### Search over biaxial strain in the (0001) plane for a target volume per atom in YCuO2 (R-3m)

Sought here is the biaxial strain in the (0001) plane that gives YCuO2 (R-3m) a volume per atom of 15.497 Å³ within 0.020 Å³. The values come from WC in SIESTA 5.4.2. Runs are possible only at 0, +0.8, +1.6 and +2.4 %.

Starting at 0 % yields 15.169 Å³.

The value so far is too low. Since stretching a crystal usually gives it more volume, the next run moves to +1.6 %, which gives 15.495 Å³.

This falls within the tolerance, so the search for 15.497 Å³ ends with two runs.